We look for the pressure at which the volume per atom of La4N2O3 (P-6m2) reaches 18.032 Å³ within 0.040 Å³, and answer this with PET-OMat-S calculations in UPET. The available settings are 0, 1.5, 3 and 4.5 GPa, and no others.

A first calculation at 0 GPa gives 18.308 Å³. The current result is too high. It is known that pressure lowers the volume per atom. The search accordingly steps to 1.5 GPa, where the value becomes 18.053 Å³. With this value inside the tolerance, no further run is needed.